So for SiO2 (P3_121), we're looking for the thickness of a film with (0001) faces where the mean nearest-neighbour distance comes out at 1.583 Å, within 0.001 Å. The runs are MACE-MPA-0, done in MACE 0.3.16. Runs are possible at 5.5, 7.3, 9.1 and 10.9 Å. That's the full list.

First run: 10.9 Å. Result: 1.604 Å. Too high at the extreme setting. So we can drop that end and look only the other way. 9.1 Å is next. The result is 1.599 Å. The value moved toward the target but stopped short. So we try 7.3 Å, further along. It gives 1.592 Å. Good direction. Not enough, though. We push on to 5.5 Å and get 1.584 Å. That is within the tolerance. We stop here.